# Crystals that contain fluorine screened by maximum zone-centre phonon frequency without LO shift

PET-OMAD-S calculations in UPET 0.3.1, done one candidate at a time, are used to find which of 10 crystals that contain fluorine has a maximum zone-centre phonon frequency without LO shift within 20.0 cm⁻¹ of 822.1 cm⁻¹. For each candidate, the mean nearest-neighbour distance is available from earlier calculations:

```
candidate,mean nearest-neighbour distance (Å)
RbF (rock salt),2.8061
Cs2NaScF6 (Fm-3m),2.2779
PbBrF (P4/nmm),2.7495
SbF3 (Fm-3m),2.4262
PbClF (P4/nmm),2.7036
CaF2 (fluorite),2.3465
NaTl2RhF6 (Fm-3m),2.2126
Ni2NF (P-4m2),1.8660
HgF2 (fluorite),2.3964
ZrWO4F2 (Pmmm),1.9242
```

Among crystals that contain fluorine, a larger mean nearest-neighbour distance has mostly gone with a lower maximum zone-centre phonon frequency without LO shift in earlier results. This guides which candidate to try next. NaTl2RhF6 is the first candidate. Its result is 533.6 cm⁻¹. The result lies below the target, so we pick Ni2NF, whose mean nearest-neighbour distance of 1.8660 Å is smaller. Its result is 828.2 cm⁻¹. The result is within the tolerance, so this is the crystal we were looking for.